Here the strain along [001] under uniaxial stress is varied until the calculated volume per atom of GaAlAs2 (P-4m2) lies within 0.01 Å³ of 23.04 Å³. All runs use AM05 in VASP. Runs are possible only at the following settings: -0.8, 0, +0.8 and +1.6 %.

The initial run is made at 0 % and returns 22.90 Å³.

The value obtained so far is too low. Because stretching a crystal usually gives it more volume, the search moves to +1.6 %, which gives 23.04 Å³.

The value is close enough to the target, and the workflow ends the search at this point.